Calculations at the PBE level with VASP were used to find the biaxial strain in the (001) plane for which the mean nearest-neighbour distance of ZrO2 (P4_2/nmc) equals 2.0801 Å to within 0.0020 Å. The available settings are restricted to -2, -1, 0, +1 and +2 %.

The search was started at -2 %, where 2.0598 Å was found.
The value obtained so far was too low. Since stretching a crystal usually moves its atoms apart, the search moved to 0 %, which gave 2.0797 Å.
This result agrees with the target within the tolerance, so that no further runs were required.